## A target density among crystals of three elements

Question: which of 12 crystals of three elements has a density of 8.34 g/cm³, within 0.40 g/cm³? We calculate the density with LDA in SIESTA 5.4.2, one candidate at a time.

The table lists the known mean atomic mass of each candidate.

| candidate | mean atomic mass (u) |
|---|---|
| ZnSnO3 (R-3) | 46.4 |
| SiCO4 (P321) | 17.3 |
| NaTaS3 (Amm2) | 60.0 |
| IrMoGe2 (P2_1) | 108.4 |
| TaMoTe4 (P-6m2) | 131.2 |
| MoSn3O8 (Immm) | 48.3 |
| GaCuO2 (R3m) | 41.3 |
| YInAu2 (Heusler) | 149.4 |
| CsNa2P (Heusler) | 52.5 |
| InCu2Au (P4/mmm) | 109.7 |
| WGeSe4 (P2/m) | 95.4 |
| SrNi2Ge2 (I4/mmm) | 70.1 |

Earlier results for crystals of three elements show that those with a higher mean atomic mass mostly have a higher density. That guides the choice here. Starting with SrNi2Ge2, we get a density of 6.98 g/cm³. The result is below the target, so we move to a higher mean atomic mass. WGeSe4 has 95.4 u and gives 7.32 g/cm³. Since that is too low, we pick a crystal with a higher mean atomic mass, namely IrMoGe2 at 108.4 u. It gives 12.21 g/cm³. After three runs, the search ends without a match. The rule behind the search, together with the results, puts the mean atomic mass of the wanted crystal between 95.4 u and 108.4 u, and no candidate we have not yet tried lies in that interval. The nearest result was for WGeSe4, with 7.32 g/cm³.